The runs below seek the strain along [001] under uniaxial stress at which Y6ScAlN8 (C2/m) has a mean nearest-neighbour distance of 2.33 Å, within 0.01 Å. All of them were carried out with SevenNet-0 in SevenNet. Because runs are possible only at -3, -2, -1 and 0 %, any setting outside this list lies beyond what the data set can address.

The search begins at 0 %, where the result is 2.36 Å. The result up to here was too high. Given that stretching a crystal usually moves its atoms apart, the appropriate next setting was -2 %, and it gave 2.33 Å. This meets the target of 2.33 Å within the tolerance, and the search stopped after two runs in total.